Objective: find the biaxial strain in the (001) plane at which the strain normal to the plane of W2MoSi6 (C222) reaches 0.33 % within 0.07 %. Each run is a PBE calculation in GPAW. Runs are available only at the following settings: -1, -0.5, +0.5 and +1 %.

The first run is made at +1 % and gives -0.64 %. As a crystal that is stretched in a plane usually gets thinner across it, a value that is too low indicates on which side to continue. The next run uses +0.5 % and yields -0.33 %. Assuming a linear dependence between the last two runs gives -0.56 %. The closest setting available, -0.5 %, yields 0.33 %. This value lies within the tolerance around the target of 0.33 %, so the search stops here.